The task is to identify, among 13 crystals that contain zirconium, one with a formation energy of -1.7457 eV/atom within 0.1000 eV/atom. Calculations with revPBE in SIESTA are carried out for one candidate at a time.

The mean nearest-neighbour distance of each candidate is known from earlier calculations and is listed below.

\begin{tabular}{lrr}
\hline
candidate & structure & mean nearest-neighbour distance (Å) \\
\hline
ZrHfO4 & P-4m2 & 2.0788 \\
ZrTaC2 & R-3m & 2.2776 \\
Sr2ZrSnO6 & P4/mmm & 2.2529 \\
ZrTaGe2 & R-3m & 2.6813 \\
Ba2ZrSnO6 & P4/mmm & 2.2902 \\
Ca2ZrSnO6 & P4/mmm & 2.2273 \\
ZrSnPb2O6 & P4/mmm & 2.2631 \\
ZrSiO4 & Cmmm & 1.8789 \\
Zr2HfO6 & C2 & 1.9664 \\
ZrMoO5 & Pm & 1.8994 \\
ZrGeN2 & R-3m & 2.3161 \\
Zr5C2N3 & C2/m & 2.3107 \\
BaCaZr2O6 & Amm2 & 2.1679 \\
\hline
\end{tabular}

Earlier results for crystals that contain zirconium show that those with a larger mean nearest-neighbour distance mostly have a higher formation energy, and this guides the choice of candidates. The first candidate is Zr5C2N3, whose formation energy comes out as -1.5303 eV/atom. As the value is too high, the search moved to a smaller mean nearest-neighbour distance, taking ZrSnPb2O6 (2.2631 Å). The outcome was -1.7540 eV/atom. As this agrees with the target of -1.7457 eV/atom, the crystal in question is the one sought, found after two runs.